In this example we ask which of 12 sulfur-doped crystals has a change in volume per atom of 3.2 %, within 0.2 %. The change in volume per atom is calculated for one candidate at a time, using MACE-MPA-0 in MACE.

For each candidate, the distance to the site's neighbours is known from earlier calculations and is shown below.

| candidate | crystal structure | defect | mean distance to neighbours (Å) |
|---|---|---|---|
| La2SeO2 | P-3m1 | S-doped, cell of 30 atoms | 3.09 |
| CdSiN2 | R3m | S-doped, cell of 28 atoms | 2.10 |
| AlIn4As2P3 | R3m | S-doped, cell of 30 atoms | 2.67 |
| Cs2HfCl6 | Fm-3m | S-doped, cell of 36 atoms | 2.34 |
| AlGa3In2Sb6 | P3m1 | S-doped, cell of 36 atoms | 2.59 |
| PbO2 | rutile | S-doped, cell of 24 atoms | 2.57 |
| Ge3N4 | I-43d | S-doped, cell of 28 atoms | 2.26 |
| MnCoF4 | Cmm2 | S-doped, cell of 24 atoms | 2.25 |
| Ti3CN2 | P-3m1 | S-doped, cell of 24 atoms | 2.32 |
| AlInAsP | R3m | S-doped, +3% biaxial strain in the (0001) plane, cell of 28 atoms | 2.63 |
| La2MgHfO6 | P2_1/c | S-doped, cell of 40 atoms | 2.36 |
| Zr4C3N | R-3m | S-doped, cell of 32 atoms | 2.50 |

Earlier results for sulfur-doped crystals show that those with a larger distance to the site's neighbours mostly have a smaller change in volume per atom. We use this trend to guide our choice.

For the first run we choose S-doped AlIn4As2P3, and obtain 0.0 %. This is too low, so we next choose a crystal with a smaller distance to the site's neighbours: S-doped MnCoF4, whose distance to the site's neighbours is 2.25 Å. It gives 2.2 %. Since the value is too low, the next candidate should have a smaller distance to the site's neighbours. We take S-doped CdSiN2 (2.10 Å) and find 3.3 %. Its value matches the target of 3.2 % within the tolerance, so this crystal is the one we sought.